At which share of S replaced by Br does the maximum gap near the Fermi level of Li2NbAgS4 (P-42m) reach 1.65 eV, within 0.01 eV? Calculations with PBEsol in Quantum ESPRESSO are used to find it. No settings other than 0, 6.25, 12.5 and 25 % can be run.

The first run, at 0 %, gives 2.08 eV.

Too high at the extreme setting, so the next run moves inward. At 6.25 % the result is 1.67 eV.

The direction was right, but the step was too short. Continuing to 12.5 % gives 1.65 eV.

This is within the tolerance, and the search ends after three runs.